Here we search for the biaxial strain in the (0001) plane that gives SnGeSiC (P3m1) a density of 5.412 g/cm³, within 0.010 g/cm³. Each run is a calculation with PBEsol in VASP. We can only run the calculations at the following settings: -3, -2, -1 and 0 %. Values in between are not available.

Our first run is at 0 %. It gives 5.237 g/cm³. So far the value is too low. Here some physics helps: stretching a crystal usually lowers its density. Following that, we try -1 % and get 5.328 g/cm³.

With a straight line through the two latest results, we expect the target near -1.9 %. The nearest setting we have is -2 %, and there we get 5.419 g/cm³. This result is within the tolerance, and we are done after three runs.